The question is which of 12 films with (11-20) faces has an ionisation energy of 4.61 eV, within 0.08 eV. I calculated the ionisation energy for one candidate at a time, with PBE in Quantum ESPRESSO 7.5. The band gap of every candidate is already known from earlier calculations. I have listed them below.

| candidate | crystal structure | film | band gap (eV) |
|---|---|---|---|
| PbSb2O6(11-20) | P-31m | 5.4 Å | 2.53 |
| Li2WGeO6(11-20) | R-3 | 10.1 Å | 2.17 |
| GaBSb2(11-20) | R3m | 8.1 Å | 0.31 |
| NaYS2(11-20) | R-3m | 4.0 Å | 3.12 |
| Al3GaSb2P2(11-20) | R3m | 8.3 Å | 0.95 |
| In2CO(11-20) | R3m | 3.7 Å | 0.43 |
| Al2Ga2InSb5(11-20) | R3m | 4.5 Å | 1.16 |
| CuAuI2(11-20) | P3m1 | 8.9 Å | 1.87 |
| Si2GeSn(11-20) | R3m | 8.2 Å, H-capped | 1.13 |
| InCuSeS(11-20) | R3m | 4.0 Å | 1.39 |
| AlIn2AsP2(11-20) | P3m1 | 6.2 Å | 0.68 |
| MgHg4S5(11-20) | R3m | 8.4 Å | 1.01 |

Earlier results tell us something about films with (11-20) faces. When the band gap is larger, the ionisation energy is mostly higher too. I relied on that.

1. The first candidate is Al3GaSb2P2(11-20). Its ionisation energy comes out as 5.07 eV.
2. The value is too high. Next came In2CO(11-20), with a smaller band gap of 0.43 eV. That gives 5.02 eV.
3. Too high, so I picked GaBSb2(11-20), whose band gap is smaller at 0.31 eV. Its result is 4.61 eV.

So this is the crystal that meets 4.61 eV.